Selecting a crystal by elastic constant C33 among crystals of space group R3m

Among 12 crystals of space group R3m, a crystal with an elastic constant C33 of 228.0 GPa, within 20.0 GPa, is sought. Each elastic constant C33 comes from a PET-OMAD-S calculation in UPET, done one candidate after another.

From earlier calculations, the volume per atom is known for every candidate:

```
candidate    volume per atom (Å³)
Cd4SnTe4Se                  26.68
ZrSiGe4N8                   10.35
Ag4HgRh2Si                  15.63
B5As2PN2                    10.03
Mg3Hg4Se5S2                 26.63
B4Sb2AsP                    15.13
MgSe                        26.15
ZnCd3SeS3                   24.04
Ge7Sn3                      26.27
K4ZnSbAs                    38.46
In5As2PN2                   22.14
Ga2In2AsN3                  15.99
```

Earlier results for crystals of space group R3m show that those with a larger volume per atom mostly have a lower elastic constant C33, and this guides the choice.

The search begins with B5As2PN2, which gives 496.9 GPa. Too high. Next comes MgSe, whose volume per atom is larger at 26.15 Å³, and it gives 67.8 GPa. A straight line through the last two results puts the target at a volume per atom of about 20.13 Å³. Of those left, In5As2PN2 comes nearest (22.14 Å³), and it gives 142.7 GPa. Drawing a straight line through the last two results points to a volume per atom of about 17.57 Å³. Ga2In2AsN3, with 15.99 Å³, is nearest among those left and gives 214.7 GPa. The search is complete, since this crystal's result is within the tolerance.